# Finding the biaxial strain in the (100) plane that gives ZrWO5 (Pm) a prescribed minimum direct gap

The minimum direct gap of ZrWO5 (Pm) is to be brought to 4.521 eV, with a tolerance of 0.090 eV, by varying the biaxial strain in the (100) plane. All values are obtained from HSE06@PBE calculations in GPAW. Before the values were computed, the structures were relaxed with PBEsol. Calculations can be carried out at the following settings only: -4.5, -3, -1.5 and 0 %.

A first run is made at 0 %, and a value of 2.758 eV is obtained. The first run was made at the extreme setting, and the value obtained is too low. Only settings on one side remain, so -3 % is taken next. It gives 4.019 eV. From a linear estimate based on the last two results, the target should be reached near -4.2 %. The run is therefore made at -4.5 %, the closest setting available, and 4.583 eV is obtained. The result agrees with the target within the tolerance, so the search is stopped after three runs.